For ZrHf2SnO8 (P1), the strain along [001] under uniaxial stress is varied until the calculated density equals 7.989 g/cm³ within 0.006 g/cm³. All runs use PET-OMat-S in UPET 0.3.1. Calculations are available only at the settings 0, +0.8, +1.6 and +2.4 %.

Starting at +2.4 %, the calculation produces 7.944 g/cm³. It is established that stretching a crystal usually lowers its density. Since the value so far is too low, the search moved to +1.6 %, where the calculation gave 7.977 g/cm³. Since the previous step was in the right direction but too short, the search goes further, to +0.8 %, where the result is 8.009 g/cm³. Although the target of 7.989 g/cm³ lies between the results for +0.8 % and +1.6 %, which are adjacent settings, neither result is within the tolerance. Of the two, +1.6 % comes closest, giving 7.977 g/cm³. Interpolating linearly between them, the target would be reached at about +1.30 %.

The complete sequence of runs is shown in the table that follows, from first to last.

```
strain (%)	density (g/cm³)
2.4	7.944
1.6	7.977
0.8	8.009
```